Among 8 crystals that contain lead, I searched for the one whose band gap is 2.47 eV, with a tolerance of 0.07 eV. I calculated the band gap for each candidate in turn using revPBE in Quantum ESPRESSO. Before these calculations, I had relaxed the crystal structures with r2SCAN. The table below lists the mean atomic mass of each candidate, which was already known.

```
candidate   structure  mean atomic mass (u)
Pb6SeS5          C2/m                 123.5
Zn3Pb3TeS5       P3m1                  92.1
Li2PbO2          C2/c                  50.6
PbSe        rock salt                 143.1
Ag2PbO2          C2/c                  91.0
CdPbTe2        I4/mcm                 143.7
Cu2PbO2          C2/c                  73.3
Na2PbO2          C2/c                  57.0
```

My choice was guided by a trend in earlier results for crystals that contain lead: those with a higher mean atomic mass mostly have a smaller band gap. My first calculation was for PbSe, with a result of 0.44 eV. Because the result was too low, I looked for a lower mean atomic mass and chose Na2PbO2 at 57.0 u. I got 2.01 eV. The value was too low. I therefore picked Li2PbO2, with a lower mean atomic mass of 50.6 u, and got 2.50 eV. I took this crystal as the answer, having made three runs.